Here we search for the strain along [1-100] under uniaxial stress that gives Al2GaInO6 (R3) a band gap of 2.831 eV, to within 0.020 eV. The calculations are done with PBE, using SIESTA. To answer this, we work with a short list of settings: 0, +1.5, +3 and +4.5 %. No other settings can be used for the runs.

The search starts at 0 %, where the result is 2.957 eV. A value that is too high at an extreme setting narrows the search a good deal: only the settings on one side are left. Following this, we move on to +1.5 %. The calculation gives 2.882 eV. If we draw a straight line through the last two results, it meets the target at roughly +2.5 %. We take the closest available setting, +3 %, and get 2.803 eV. The search stops here with no match. A straight line between the results for +1.5 % and +3 % reaches 2.831 eV at about +2.5 %, but those two neighbouring settings are the nearest we can use, and neither result is within the tolerance. The closer one is +3 %, at 2.803 eV.